Take 11 crystals that contain titanium. We're looking for a Young's modulus of 169.44 GPa, to within 7.00 GPa. We compute one candidate at a time, with SevenNet-l3i5 in SevenNet.

Here is what earlier calculations give for the volume per atom of each candidate.

| candidate | structure | volume per atom (Å³) |
|---|---|---|
| TiV3O8 | C2/m | 10.42 |
| TiCo2IrSi4 | Pm | 12.77 |
| Ti3NbSi8 | C222 | 14.35 |
| Ti3NbN4 | P4/mmm | 9.98 |
| Ca2TiVO6 | P4/mmm | 11.58 |
| Hf4TiC5 | R-3m | 12.10 |
| BaSr2HfTi2O9 | P-3m1 | 13.16 |
| TiMoN2 | P6_3/mmc | 10.05 |
| Zr3Ti3In2C2 | P4mm | 17.29 |
| Ti2MnFe | P4/mmm | 13.08 |
| HfTiSi2Ge2 | C2 | 16.16 |

Earlier results on crystals that contain titanium tell us something. Volumes per atom and Young's moduli mostly move in opposite directions there. A larger volume per atom points to a lower Young's modulus. That guides the search.

First candidate: HfTiSi2Ge2. Result: 161.25 GPa.

Below target. Next is BaSr2HfTi2O9, whose volume per atom is smaller, at 13.16 Å³. We get 237.20 GPa.

The value is too high, so we move to a larger volume per atom. We take Ti3NbSi8 (14.35 Å³) and get 172.59 GPa.

That is within the tolerance of the target. So we have found it, after three runs.